**CdO (rock salt): pressure required for a given lattice parameter a**

For CdO (rock salt), the pressure giving a lattice parameter a of 4.7100 Å, to within 0.0060 Å, was sought through a series of calculations with TPSS in VASP 6.6.1. The available settings were limited to 0, 3, 6 and 12 GPa, and no runs were made at other values.

A first calculation at 6 GPa yielded 4.6811 Å. The result up to this point was too low. Because pressure usually shortens the lattice parameters, the setting was changed to 3 GPa. This gave 4.7102 Å. The result lay within the tolerance around the target of 4.7100 Å, so no further run was made. By interpolation between the runs, a result of exactly 4.7100 Å would correspond to about 3.02 GPa.